Among 12 crystals of space group Imm2, we look for one with a band gap of 3.18 eV, within 0.10 eV. Each candidate is calculated in turn, using LDA in GPAW 26.7.0. Structural relaxation was carried out earlier with PBEsol and not repeated for these calculations. We already have the mean atomic mass for all candidates. These values are listed here.

| candidate | mean atomic mass (u) |
|---|---|
| NiCuRh | 75.0 |
| CaHfAl2O6 | 36.9 |
| K4HfCO6 | 36.9 |
| Al2GaSb3 | 81.5 |
| ZrHfSnPbO6 | 69.2 |
| YScGaN3 | 40.9 |
| GaSb2As2P | 82.3 |
| CsRbIn2BrCl5 | 70.5 |
| Ti2MoCN2 | 38.6 |
| Nb2Sn2Pb4O13 | 69.5 |
| Co3Pd | 70.8 |
| NbCrWN3 | 61.8 |

For crystals of space group Imm2, previous results suggest that the band gap is mostly smaller where the mean atomic mass is higher. The choice is guided by this. For the first candidate, ZrHfSnPbO6, the calculation gives 1.51 eV. That is too low, so next we take a crystal with a lower mean atomic mass: YScGaN3, whose mean atomic mass is 40.9 u. It gives 0.84 eV. This is a step in the wrong direction: YScGaN3 departs from the target despite the rule of thumb. So the mean atomic mass does not decide everything, and we carry on. To bring the value up, we pick K4HfCO6, whose mean atomic mass of 36.9 u is lower. This yields 3.17 eV. The search is therefore over: this crystal meets the requirement.